## Searching crystals of space group P-6m2 for one with the wanted transverse speed of sound

The question was which of 12 crystals of space group P-6m2 has a transverse speed of sound of 2.076 km/s, to within 0.090 km/s. I calculated the transverse speed of sound for one candidate at a time with PET-OMAD-S in UPET. From earlier calculations, the volume per atom of each candidate is as follows:

```
candidate    volume per atom (Å³)
Na8Mg3InPb4                28.820
CaCu4Pt                    15.119
Zr3HfN4                    11.632
ZrHf3N4                    11.437
TiMoSiGe                   15.165
Pt6RhIr                    14.747
Zr3MoN4                    11.178
TiTaN2                     10.080
Li7Zn                      17.603
BaScGeH                    22.107
Mo2BAs                     13.277
BaLiAs                     26.306
```

Earlier results for crystals of space group P-6m2 show that those with a larger volume per atom mostly have a lower transverse speed of sound, and I used that to guide the choice.

I started with ZrHf3N4, which came out at 3.487 km/s.

Too high, so I moved to a crystal with a larger volume per atom, namely BaScGeH (22.107 Å³), which gave 2.426 km/s.

Going by a straight line through the last two results, the target should lie at a volume per atom near 25.627 Å³. I chose BaLiAs (26.306 Å³), the closest of those not yet tried, and got 2.108 km/s.

This crystal fits the target, so no further candidates needed checking.